The aim is to identify, among 13 films with (010) faces, a crystal with an ionisation energy of 5.262 eV within 0.100 eV, calculating the ionisation energy of one candidate after another with PBE in GPAW.

Values of the band gap from earlier calculations are available for all candidates and are shown below.

```
candidate        crystal structure              film  band gap (eV)
Al2SbP(010)                     Cm             4.1 Å           1.75
SrMgF4(010)                 Cmc2_1            14.7 Å           6.30
Sc3In2N5(010)                 Immm             4.6 Å           1.42
MgZnCd2Te4(010)                 Cm             6.9 Å           1.71
Bi4AsTe4I(010)                C2/m             8.7 Å           0.36
GeSe2(010)                    Fdd2            10.1 Å           1.05
Zn2CdSe3(010)                 Imm2             6.2 Å           1.68
SiGe(010)                     Imm2  17.8 Å, H-capped           0.86
LiPbIO(010)                   C2/m             8.1 Å           2.71
AlIn4As5(010)                   Cm             4.3 Å           1.63
SiGeO4(010)                 P2_1/c             8.7 Å           2.78
LiAg3Br4(010)                 C2/m             4.1 Å           2.67
Sn2Sb2Se5(010)                  Cm            11.8 Å           0.94
```

Within films with (010) faces, previous results suggest that a larger band gap usually comes with a higher ionisation energy, so the band gap serves as a guide.

The first candidate is LiAg3Br4(010), with a calculated ionisation energy of 6.283 eV.

As the result is too high, the search moves to a smaller band gap and takes Sc3In2N5(010) (1.42 eV), which comes out at 3.979 eV.

A linear estimate through the previous two points places the target at a band gap near 2.12 eV. Of the untried candidates, Al2SbP(010) with 1.75 eV lies closest and comes out at 5.471 eV.

Since the result lies above the target, the next candidate should have a smaller band gap. The crystal AlIn4As5(010), with 1.63 eV, gives 5.201 eV.

This meets the target of 5.262 eV within the tolerance, so this crystal is the match, after four runs.